The density of 14 crystals that contain oxygen is calculated one candidate at a time, with PBE+U in the unnamed plane-wave code, until one reaches 8.265 g/cm³ within 0.200 g/cm³. For all candidates the mean atomic mass is known and listed below.

<table>
<tr><th>candidate</th><th>mean atomic mass (u)</th></tr>
<tr><td>MgTaVO6 (Amm2)</td><td>39.1</td></tr>
<tr><td>ZrSiO4 (F-43m)</td><td>30.6</td></tr>
<tr><td>Ba2ZrTiO6 (P4/mmm)</td><td>51.0</td></tr>
<tr><td>AlGaCu2O4 (P-3m1)</td><td>36.0</td></tr>
<tr><td>NbRuO4 (Cmmm)</td><td>43.0</td></tr>
<tr><td>SrCaTi2O6 (Cmmm)</td><td>31.9</td></tr>
<tr><td>ScGaCu2O4 (P-3m1)</td><td>38.2</td></tr>
<tr><td>Ba2HfNbO6 (P4/mmm)</td><td>64.2</td></tr>
<tr><td>SrCaZr2O6 (Cmmm)</td><td>40.6</td></tr>
<tr><td>Ti2SnPb3O9 (P4/mmm)</td><td>65.3</td></tr>
<tr><td>Hf3GeO8 (P4/mmm)</td><td>61.3</td></tr>
<tr><td>HfTiO4 (P-42_1m)</td><td>48.4</td></tr>
<tr><td>Li3InCo2O6 (C2/m)</td><td>29.1</td></tr>
<tr><td>SrCeO3 (P3m1)</td><td>55.1</td></tr>
</table>

Within crystals that contain oxygen, earlier results show mean atomic mass and density mostly rising together, a higher mean atomic mass with a higher density. This guides the search.

The search starts with MgTaVO6, which gives 4.006 g/cm³. The result lies below the target, so Ti2SnPb3O9 is tried next, as its mean atomic mass is higher (65.3 u). It gives 8.304 g/cm³. This meets the target within the tolerance, so the search ends here with this crystal.